## Finding the pressure that gives Mg (hcp) a chosen maximum zone-centre phonon frequency without LO shift

At which pressure does the maximum zone-centre phonon frequency without LO shift of Mg (hcp) reach 260.0 cm⁻¹, within 1.0 cm⁻¹? We answer this with MEAM calculations in LAMMPS 22 Jul 2025. The calculations cover only the settings 0, 0.5, 1 and 2 GPa.

The first run, at 0 GPa, gives 247.8 cm⁻¹.

The search begins at one end of the available settings. The result lies below the target, which points the search inward. The run with 0.5 GPa follows and gives 254.2 cm⁻¹.

A straight line through the two latest runs meets the target near 0.95 GPa. The closest setting on offer is 1 GPa. It returns 260.1 cm⁻¹.

The value falls within the tolerance, which concludes the search.